# Search among crystals of space group P4/mmm for a target transverse speed of sound

We searched 10 crystals of space group P4/mmm for one with a transverse speed of sound of 2.47 km/s (within 0.07 km/s). Candidates were calculated one after another with PBEsol in VASP 6.6.1.

From earlier calculations we had the following values of mean nearest-neighbour distance for the candidates.

```
candidate,mean nearest-neighbour distance (Å)
CdSnS2,2.78
BaSn2PbO6,2.22
Al3NiAg2,2.62
NbCo2Rh,2.60
TaNbW2,2.78
VAg3,2.77
W3MoO12,1.90
CoRuSi2,2.43
TaAlCo2,2.50
CdPt,2.84
```

Earlier results for crystals of space group P4/mmm showed that those with a larger mean nearest-neighbour distance mostly have a lower transverse speed of sound. This guided the choice of candidates.

The first candidate was CdPt, and its transverse speed of sound came out as 1.94 km/s.

This was too low, so a crystal with a smaller mean nearest-neighbour distance came next: NbCo2Rh, whose mean nearest-neighbour distance is 2.60 Å. It gave 3.78 km/s.

From a linear estimate through the last two results, the target lay near a mean nearest-neighbour distance of 2.77 Å. Of the candidates left, VAg3 came closest with 2.77 Å. It gave 2.08 km/s.

Too low. The next candidate, Al3NiAg2, had a smaller mean nearest-neighbour distance of 2.62 Å and came out at 2.46 km/s.

This was the crystal we were looking for, so the search ended after four runs.